Our aim is a crystal with a density of 10.2 g/cm³, within 0.3 g/cm³, among 13 crystals of space group I4/mmm. We calculate candidates one after the other with PBE in the unnamed plane-wave code. Below, we list the mean atomic mass of each candidate, available before the search.

| candidate | mean atomic mass (u) |
|---|---|
| RuW3 | 163.15 |
| SrSn3Te4 | 119.27 |
| Si2BiTe2 | 104.07 |
| Ba | 137.33 |
| GaB | 40.27 |
| Ni2CuO3 | 38.15 |
| NaTaO2 | 58.98 |
| Mg5O | 22.92 |
| Ge2Sn3 | 100.28 |
| TaH4 | 37.00 |
| CaMg3S4 | 30.15 |
| Au2Br | 157.95 |
| Nb2MoO2 | 62.75 |

Among crystals of space group I4/mmm, a higher mean atomic mass mostly goes with a higher density, according to earlier results. The search uses this to pick candidates. Our first calculation, for RuW3, yields a density of 17.2 g/cm³. The last value lies above the target, so the next candidate needs a lower mean atomic mass. We choose Nb2MoO2 (62.75 u), which gives 7.5 g/cm³. The linear estimate through the last two points is a mean atomic mass of 90.70 u. The nearest candidate still open is Ge2Sn3, with 100.28 u. The result is 6.7 g/cm³. The result for Ge2Sn3 moves away from the target, against the rule of thumb, so mean atomic mass does not decide everything. We continue the search. To bring the value up, we take Ba, a crystal with a higher mean atomic mass of 137.33 u. The result is 3.7 g/cm³. For Ba, the value moves the wrong way despite its mean atomic mass. So mean atomic mass is not the only factor, and the search continues. We are below the target and move to a higher mean atomic mass: Au2Br, at 157.95 u, yields 10.0 g/cm³. This crystal is the one the search looks for, so it ends here.